**Adjusting biaxial strain in the (100) plane to set the volume per atom of Mg2VGaP4 (I-4)**

The question was at which biaxial strain in the (100) plane the volume per atom of Mg2VGaP4 (I-4) reached 21.974 Å³, within 0.030 Å³. It was answered with r2SCAN calculations in the unnamed code. Runs were available for -1, 0, +1 and +2 %, and only for these.

At 0 %, the starting point, the result was 22.039 Å³.

-1 % was run next and gave 21.869 Å³. It lay on the side indicated by physics, since stretching a crystal usually gives it more volume and the value so far had been too high. The search ended without a setting within the tolerance. Settings -1 % and 0 %, which were neighbours, gave results on either side of 21.974 Å³. 0 % came closest with 22.039 Å³. Linear interpolation between them placed the target at about -0.4 %.